# Biaxial strain in the (001) plane as a control on the volume per atom of GaP (zinc blende)

The aim is to find the biaxial strain in the (001) plane at which GaP (zinc blende) attains a volume per atom of 20.333 Å³, to within 0.030 Å³. Calculations with rSCAN in GPAW provide the answer. Only the settings -1, 0, +1 and +2 % enter the calculations, so the answer must come from among them.

The first run, at +2 %, gives 20.977 Å³. The value so far is too high. Since stretching a crystal usually gives it more volume, the search moves to 0 %, which gives 20.539 Å³. Drawing a straight line through the two latest results puts the target near -0.9 %. At -1 %, the closest setting on offer, the result is 20.312 Å³. This meets the target of 20.333 Å³ within the tolerance, so no further runs are needed.